The aim was to find the biaxial strain in the (11-20) plane at which the volume per atom of GeSiC2 (R3m) reached 11.09 Å³, within 0.02 Å³. Calculations with PBEsol in GPAW were used. Runs were possible only at -1, -0.5, 0, +0.5 and +1 %.

A first calculation at 0 % returned 11.19 Å³. The last value came out too high. As stretching a crystal usually gives it more volume, the appropriate side was clear, and −0.5 % produced 11.10 Å³. The tolerance was met at this point, and the search for 11.09 Å³ was complete.